**Matching a required volume per atom within crystals that contain cadmium**

For 13 crystals that contain cadmium, the volume per atom is computed one by one with PET-MAD-S 1.6+D3(BJ) using UPET 0.3.1, until a value of 12.87 Å³ within 0.70 Å³ is found. The following table gives the mean atomic mass, already known, for every candidate.

\begin{tabular}{lrr}
\hline
candidate & structure & mean atomic mass (u) \\
\hline
CdI2 & R-3m & 122.1 \\
Zn2Cd3Se2S3 & R3m & 72.2 \\
MgZn2CdTeS3 & Pmm2 & 61.4 \\
ZnCdBrCl3 & P3m1 & 60.7 \\
Mg3Cd5Te8 & Pm & 103.5 \\
Zn2CdHgSe4 & R3m & 95.0 \\
CdHgS2 & P-4m2 & 94.3 \\
CdHg4Se5 & R3m & 131.0 \\
MgCdHgS3 & P3m1 & 72.2 \\
CdGeI4 & Pm & 115.4 \\
Cd5PbSe3S3 & Cm & 91.9 \\
CdPb3O4 & P4mm & 99.8 \\
La2CdNiO6 & R-3 & 54.5 \\
\hline
\end{tabular}

Earlier results for crystals that contain cadmium show that a higher mean atomic mass mostly goes with a larger volume per atom. This is used to guide the choice of candidates. The search is begun with Zn2CdHgSe4, for which 25.45 Å³ is obtained. The value exceeds the target. Next, ZnCdBrCl3 is chosen for its lower mean atomic mass (60.7 u), and 23.73 Å³ is obtained. Since the result is too high, a lower mean atomic mass is required. The candidate La2CdNiO6 (54.5 u) gives 12.43 Å³. The search is ended here, since this crystal is the one sought. It was found after three runs.